Determination of the biaxial strain in its plane yielding a specified ionisation energy for MoTe2 (single layer)

An ionisation energy of 4.839 eV, within 0.010 eV, was sought for MoTe2 (single layer) by varying the biaxial strain in its plane. All runs were performed with PBE in GPAW. Only the values -2.4, -1.2, 0, +1.2 and +2.4 % can be sampled in the calculations.

The calculation at -2.4 %, the first of the series, gave 4.785 eV.

Since the first run, at the outermost setting, gave too low a value, only one direction was left open. Accordingly, -1.2 % was examined next, and 4.834 eV was obtained. The value agrees with the target of 4.839 eV within the tolerance, and the search was therefore stopped after two runs.